Target: a Poisson's ratio of 0.375 for NiAs (NiAs type), within 0.001. Variable: pressure. Method: PET-OMAD-S in UPET. For this search, runs are limited to 0, 2, 4 and 8 GPa.

At 4 GPa, the first calculation yields 0.369. Too low. A second run at 0 GPa is needed to see which way the value moves. It gives 0.364. A straight line through the last two runs reaches the target at about 8.8 GPa. The nearest available setting is 8 GPa, which gives 0.375. This meets the target of 0.375 within the tolerance, and the search is complete after three runs.

Below, the complete sequence of runs is given as a table, from first to last.

| pressure (GPa) | Poisson's ratio |
|---|---|
| 4 | 0.369 |
| 0 | 0.364 |
| 8 | 0.375 |